# Target ionisation energy among films with (010) faces that contain tellurium

Which of 11 films with (010) faces that contain tellurium has an ionisation energy of 5.36 eV, to within 0.03 eV? Calculations with HSEsol in VASP 6.6.1, one candidate at a time, answer this. The geometries used here come from an earlier relaxation with PBEsol. The table below lists the band gap for each candidate, taken from earlier calculations.

| candidate | crystal structure | film | band gap (eV) |
|---|---|---|---|
| Sn2Sb2Te5(010) | Cm | 6.2 Å | 0.779 |
| Ge2BiSbTe5(010) | Cm | 12.1 Å | 0.981 |
| Sb4Te3Se3(010) | C2/m | 8.3 Å | 1.131 |
| Pb2TeS(010) | – | 8 Å, S at the surface | 0.964 |
| RbHfAgTe3(010) | P2_1/m | 4.2 Å | 2.216 |
| Pb2TeSe(010) | – | 8 Å, Se at the surface | 0.913 |
| Ge5Te2Se2S(010) | Cm | 8.0 Å | 1.127 |
| Sb2TeSeS(010) | P2_1/m | 8.1 Å | 1.821 |
| PbTe(010) | – | 8 Å, Te at the surface | 0.934 |
| Ge3TeSeS(010) | Cm | 9.9 Å | 0.910 |
| Ge4SnTe5(010) | Cm | 8.4 Å | 0.870 |

For films with (010) faces that contain tellurium, previous results suggest that the ionisation energy is usually higher when the band gap is larger. This steers the search.

For Pb2TeSe(010), the first candidate, the calculated ionisation energy is 5.20 eV.

The result is too low. Choosing a larger band gap, we take Sb4Te3Se3(010), whose band gap is 1.131 eV, and get 5.21 eV.

The value falls short of the target, which points to a larger band gap. The next candidate is Sb2TeSeS(010), with 1.821 eV, giving 5.51 eV.

The search has ended without a match. Going by the results so far and the rule that guided the search, the crystal we are after should have a band gap between 1.131 eV and 1.821 eV, but none of the untried candidates falls in that range. The nearest result was for Sb2TeSeS(010), at 5.51 eV.